One candidate at a time, HSE06 calculations in VASP give the effective electron mass of 10 crystals of space group Fm-3m, until one reaches 0.55 mₑ within 0.02 mₑ.

The minimum direct gap of each candidate is known from earlier calculations:

| candidate | minimum direct gap (eV) |
|---|---|
| Ca2ScTaO6 | 4.761 |
| Ba2TiPbO6 | 3.133 |
| ScTaSn2O6 | 2.767 |
| Ba2TaAlO6 | 5.192 |
| Ba2BiAsO6 | 3.959 |
| NbAlPb2O6 | 3.760 |
| ScTaPb2O6 | 3.668 |
| Cs2AgBiCl6 | 3.935 |
| Ba2TaAsO6 | 3.338 |
| Ba2BiPO6 | 4.529 |

For crystals of space group Fm-3m, earlier results show minimum direct gaps and effective electron masses rising together in most cases, and the choice of candidates follows this. Cs2AgBiCl6 comes first and gives 0.37 mₑ. This is too low, so a crystal with a larger minimum direct gap is next: Ca2ScTaO6, at 4.761 eV. It gives 0.54 mₑ. This crystal satisfies the target within tolerance and is the one sought.